Using RPBE in Quantum ESPRESSO 7.5, we calculate the band gap of 9 crystals of space group Pm that contain nitrogen one at a time until one reaches 2.324 eV, within 0.050 eV. The crystal structures entering these calculations had been relaxed with PBE in a prior step.

The known mean atomic mass of each candidate is shown below.

```
candidate   mean atomic mass (u)
YGa2BN4                       37
ScAlGaInN4                    39
ScAl2InN4                     34
Ga3AlN4                       37
Y3Sc4InN8                     42
Si5PbN8                       33
Si5GeN8                       23
ScGa2InN4                     44
ScGa2BN4                      31
```

Within crystals of space group Pm that contain nitrogen, earlier results link a higher mean atomic mass to a smaller band gap in most cases, which offers a guide for the search.

Starting with ScAl2InN4, we obtain a band gap of 2.219 eV. Being below the target, this result leads us to Si5PbN8, which has a lower mean atomic mass of 33 u. The calculation returns 1.573 eV. Against the guiding tendency, Si5PbN8 ends up further from the target, a reminder that the mean atomic mass is not all that counts. We carry on. As the value is too low, the next candidate should have a lower mean atomic mass. For ScGa2BN4, with 31 u, the calculation gives 2.327 eV. This crystal is therefore the one being looked for, and the search stops.